PET-MAD-S 1.6+D3(BJ) calculations in UPET 0.3.1 locate the biaxial strain in the (0001) plane that gives Mo4Se3S5 (P3m1) a volume per atom of 19.39 Å³, within 0.04 Å³. The available runs cover -1, 0, +1 and +2 % and no settings in between.

A first calculation at 0 % returns 18.80 Å³. The current result is too low, and stretching a crystal usually gives it more volume. The search therefore tries +2 % next and obtains 19.39 Å³. The result lies within the tolerance, which ends the search after two runs.